This report tracks a search among 9 crystals that contain hydrogen for a density of 8.72 g/cm³ within 0.30 g/cm³, using PBE in the unnamed plane-wave code, one candidate per run.

The mean atomic mass of each candidate is already known:

| candidate | mean atomic mass (u) |
|---|---|
| Nb2H3 (R-3m) | 37.8 |
| Zn2H (I4_1/amd) | 43.9 |
| Nb2H3 (R-3c) | 37.8 |
| LiH (zinc blende) | 4.0 |
| YbH3 (Fm-3m) | 44.0 |
| Ba8H (Fm-3m) | 122.2 |
| Al3H (Pmmn) | 20.5 |
| Li3H2 (R-3m) | 4.6 |
| TiH5 (P-3m1) | 8.8 |

Among crystals that contain hydrogen, a higher mean atomic mass has mostly gone with a higher density in earlier results, and the choice follows this.

Starting with LiH, we obtain a density of 0.67 g/cm³. Below target. The next candidate, YbH3, has a higher mean atomic mass of 44.0 u and gives 8.91 g/cm³. This is the crystal that was looked for, and the search ends.